Which of 14 crystals that contain zinc has an effective hole mass of 0.314 mₑ, within 0.040 mₑ? The effective hole mass is calculated for one candidate at a time. The calculations use r2SCAN in GPAW. For each candidate, the band gap has already been calculated. The values are collected below.

```
candidate    structure  band gap (eV)
Na4Zn3HgAs4      I-42m           0.48
MgZn2CdSeS3         Cm           2.29
Zn3Se2S         Cmc2_1           2.20
Zn4SeS3           Pmm2           2.35
Ca2ZnAs2        I4/mmm           0.54
ZnIn2S4          P-42m           1.95
ZnCd2WN4            Pc           1.76
ZnCd3Se4          P2_1           1.20
ZnCdSe2          P-4m2           1.30
MgZn3O4             Cc           1.85
Zn4Si3GeN8         P-4           3.42
ZnCd5Se4S2          R3           1.32
ZnS           wurtzite           2.81
Zn2SiGeSb4          Pc           0.32
```

Earlier results for crystals that contain zinc show a trend. Those with a larger band gap mostly have a larger effective hole mass. This guides the choice. The search begins with ZnS. The effective hole mass is 0.479 mₑ. This lies above the target. A smaller band gap should help. Zn4SeS3 is taken next, with a band gap of 2.35 eV. The result is 0.383 mₑ. A straight line through the last two results puts the target at a band gap of about 2.02 eV. Among the crystals left, ZnIn2S4 comes nearest, at 1.95 eV. It gives 0.490 mₑ. Against the rule of thumb, ZnIn2S4 moved the result away from the target. The band gap is not the only factor. The search continues. Since the value is too high, the next candidate should have a smaller band gap. ZnCd5Se4S2, with 1.32 eV, gives 0.305 mₑ. The value lies within the tolerance. The crystal we wanted has been found.